The question is at which thickness of a film with (10-10) faces the electron affinity of ZnTe (wurtzite) reaches 3.62 eV, within 0.02 eV. Calculations with PBE in VASP answer it. Runs are available only at 3.8, 7.5, 11.3 and 15.1 Å.

The search starts at 15.1 Å. The result is 3.70 eV.

The starting setting was the most extreme one available. Its value exceeded the target. Settings on the far side do not exist, so the search moved the other way. With 11.3 Å, the value is 3.61 eV. The search finished after two runs. The last result is within the tolerance.